### Finding the biaxial strain in the (0001) plane that gives TaNbCo4 (P-6m2) a set density

The density of TaNbCo4 (P-6m2) depends on the biaxial strain in the (0001) plane. We look for the setting that gives 11.226 g/cm³, within 0.020 g/cm³. Each run uses PBE in VASP 6.6.1. The runs exist for -1.6, -0.8, 0, +0.8 and +1.6 %, and for no other settings.

At 0 % the calculation gives 11.128 g/cm³.

Physics points the way here: stretching a crystal usually lowers its density. With the value too low, we pick -0.8 %. The result is 11.238 g/cm³.

This lies within the tolerance of the target, so the search ends.